For NaLi2Sb (Heusler), we search for the pressure that brings the density to 3.87 g/cm³, accepting any result within 0.03 g/cm³. All runs use PBEsol in VASP 6.6.1. Runs are available at 0, 2.5, 5 and 7.5 GPa and at no other settings.

A first calculation at 0 GPa returns 3.39 g/cm³.

The value obtained so far is too low. Since pressure raises the density, the next run uses 5 GPa, which gives 3.85 g/cm³. With this result inside the tolerance, we stop after two runs.